Among 12 crystals of space group Cmcm, I searched for a mean nearest-neighbour distance of 2.086 Å within 0.060 Å, running r2SCAN in the unnamed plane-wave code for one candidate at a time.

Mean atomic mass is available for all candidates beforehand:

```
candidate,mean atomic mass (u)
Ti2W,93
Nb3Mo,94
BaCaZnN2,54
NaLiH4Cl2O2,14
LiH2ClO,12
Ag2Sn,111
Al4O5,21
Ti3N2O3,27
MgSnO3,38
BaCdSO,74
ZrPb2,169
SnPbO3,75
```

For crystals of space group Cmcm, previous results show a trend: higher mean atomic mass, mostly larger mean nearest-neighbour distance. The choice of candidates follows it.

1. The calculated mean nearest-neighbour distance of Ti3N2O3, the first candidate, is 1.956 Å.
2. That is below target. Next is MgSnO3, with a higher mean atomic mass of 38 u. Result: 2.060 Å.

That is close enough to 2.086 Å to be within the tolerance, so this crystal is the one sought.